To answer at which biaxial strain in the (010) plane the density of AlNi (C2/m) reaches 5.77 g/cm³ within 0.01 g/cm³, runs with PBEsol in VASP are carried out. Within this work, runs are possible at -2, -1, 0, +1 and +2 % and at no other settings.

First, 0 % is tried, giving 5.83 g/cm³.

It is known that stretching a crystal usually lowers its density. With the present value too high, the next run therefore uses +1 %, which yields 5.77 g/cm³. Since this result is close enough to the target of 5.77 g/cm³, the search ends.